Task: find the pressure at which the mean nearest-neighbour distance of CaClF (P4/nmm) reaches 2.4642 Å, within 0.0050 Å. Calculations use PET-OMat-S+D3(BJ) in UPET 0.3.1. We can run at 0, 2.5, 5 and 10 GPa and at no other setting.

The first run is at 0 GPa. It gives 2.5570 Å. The last result was too high. The next step follows because pressure usually brings the atoms closer together. It is 5 GPa, which gives 2.5060 Å. A linear estimate puts the target near 9.1 GPa. The run at 10 GPa, the nearest available, gives 2.4609 Å. The result is close enough to 2.4642 Å. The search ends here, after three runs.